# The effective electron mass of crystals that contain iodine and a search for a target value

Using GPAW with PBEsol, the effective electron mass is calculated for one candidate at a time, to find which of 10 crystals that contain iodine has a value of 0.290 mₑ, within 0.006 mₑ.

Earlier calculations give the minimum direct gap for every candidate, as shown in the following table.

| candidate | minimum direct gap (eV) |
|---|---|
| Cs2Ge2I3Br3 (Cm) | 0.5 |
| RbPbI2Br (P4/mmm) | 1.1 |
| TlBiI4 (Cmmm) | 0.9 |
| Li3ICl2 (I4/mmm) | 4.8 |
| RbPbIBrCl (Pmmm) | 1.2 |
| CsRbTeI6 (F-43m) | 1.5 |
| Cs2LuAgI6 (Fm-3m) | 2.2 |
| Rb3I2Br (P4/mmm) | 3.5 |
| Cu5AuI6 (P3m1) | 0.8 |
| Cs2SnPbI6 (P4/m) | 0.7 |

Previous results for crystals that contain iodine indicate that the effective electron mass is mostly larger where the minimum direct gap is larger. This relation guided the search.

The first calculation is for RbPbI2Br and gives 0.149 mₑ. This is too low, so the next candidate has a larger minimum direct gap: Rb3I2Br, with 3.5 eV. It gives 0.290 mₑ. This is within the tolerance of the target, so this crystal is the one that was looked for.